# Finding the strain along [001] under uniaxial stress that gives GaAlAs2 (P-4m2) the wanted mean nearest-neighbour distance

We need the strain along [001] under uniaxial stress that brings the mean nearest-neighbour distance of GaAlAs2 (P-4m2) to 2.447 Å, within 0.001 Å. Runs are made with PBEsol in Quantum ESPRESSO 7.5. We can run at -3.6, -2.4, -1.2 and 0 % and at no other setting.

Start at 0 %. Result: 2.454 Å. The value so far is too high. Since stretching a crystal usually moves its atoms apart, the next setting is -1.2 %. It gives 2.450 Å. The last two points, joined by a straight line, hit the target near -2.1 %. Next run: -2.4 %. Result: 2.447 Å. That meets the target of 2.447 Å within the tolerance. No further runs are needed.